# Tuning the minimum direct gap of Ge4Se3S (Pm) by pressure

Calculations with HSE06, performed in PySCF, are used to determine the pressure at which the minimum direct gap of Ge4Se3S (Pm) equals 1.35 eV to within 0.01 eV. The geometries were taken from an earlier relaxation with rev-vdW-DF2. Within this study, a crystal can be evaluated at 0, 1, 2, 3 and 4 GPa only.

The search begins at 0 GPa, where the result is 1.58 eV. The first run used the extreme setting, and the value it gave is too high. Only settings on one side of the range remain, so 1 GPa is tried next. It gives 1.51 eV.

A linear estimate from the last two runs places the target near 3.3 GPa. The closest setting available is 3 GPa, which yields 1.40 eV. A linear estimate from the two latest runs gives approximately 3.9 GPa. The nearest available setting is 4 GPa, where the result is 1.35 eV. The target is reached at 4 GPa, where the calculated value is 1.35 eV.

For reference, all runs discussed so far are collected below, in chronological order.

| pressure (GPa) | minimum direct gap (eV) |
|---|---|
| 0 | 1.58 |
| 1 | 1.51 |
| 3 | 1.40 |
| 4 | 1.35 |